Choice of a crystal with a prescribed elastic constant C44 from crystals with the rock-salt structure

This section looks among 10 crystals with the rock-salt structure for one whose elastic constant C44 lies within 6.0 GPa of 190.5 GPa. Each candidate was calculated in turn with optB88-vdW in CP2K.

Earlier calculations give the volume per atom for every candidate, as shown below.

| candidate | volume per atom (Å³) |
|---|---|
| TaN | 10.67 |
| TaAs | 18.45 |
| VC | 9.05 |
| LuS | 19.26 |
| YS | 20.94 |
| CaS | 23.15 |
| NbN | 10.97 |
| CdSe | 23.97 |
| HfC | 12.51 |
| TiB | 11.66 |

In earlier results for crystals with the rock-salt structure, those with a larger volume per atom mostly had a lower elastic constant C44. I relied on this when choosing the next candidate.

I began with LuS, which gave 20.8 GPa. To bring the value up, I chose VC, whose volume per atom is smaller at 9.05 Å³. Its result was 187.9 GPa. With this result inside the tolerance, this crystal is the one sought, found after two runs.